We have 12 crystals of space group R3 that contain oxygen and want the one with an elastic constant C33 of 119.97 GPa, allowing 5.00 GPa. The elastic constant C33 is calculated with SevenNet-0 in SevenNet for one candidate at a time. From earlier calculations we already know the formation energy of every candidate. Here they are:

| candidate | formation energy (eV/atom) |
|---|---|
| GaAuSn2O6 | -1.230 |
| In3SbO6 | -1.468 |
| ScTiAl2O6 | -3.064 |
| Li2TaBiO6 | -1.970 |
| ZnHgSn2O6 | -1.308 |
| Zn2SiSnO6 | -1.785 |
| GaCuSn2O6 | -1.408 |
| GaAgSn2O6 | -1.371 |
| HfZn2PbO6 | -1.846 |
| KNaNb2O6 | -2.445 |
| Sc2AlGa3In2O12 | -2.327 |
| MgHfZnSnO6 | -2.390 |

For crystals of space group R3 that contain oxygen, a higher formation energy mostly goes with a lower elastic constant C33, according to earlier results. This helps us decide which candidate to try.

We start with ScTiAl2O6. Its elastic constant C33 is 246.98 GPa. Too high. Next is In3SbO6, whose formation energy is higher, at -1.468 eV/atom. Its result is 123.45 GPa. The result is within the tolerance, and this crystal is the one the search was after.